The aim here is to find the biaxial strain in the (010) plane at which the maximum zone-centre phonon frequency without LO shift of Si2GeSn (Pm) reaches 422.61 cm⁻¹, within 2.00 cm⁻¹. This is done with calculations using PBE in the unnamed plane-wave code. Calculations can only be carried out at the following settings: 0, +1.5, +3 and +4.5 %.

The value at 0 %, the first setting tried, is 437.98 cm⁻¹. Since the first result was too high and it came from the setting at the very end of the range, the search had to move in the only direction left. This led to +1.5 %, which gave 421.48 cm⁻¹.

This result is close enough to the target of 422.61 cm⁻¹, and the search stops after two runs. If the runs are interpolated, the setting for exactly 422.61 cm⁻¹ comes out as about +1.40 %.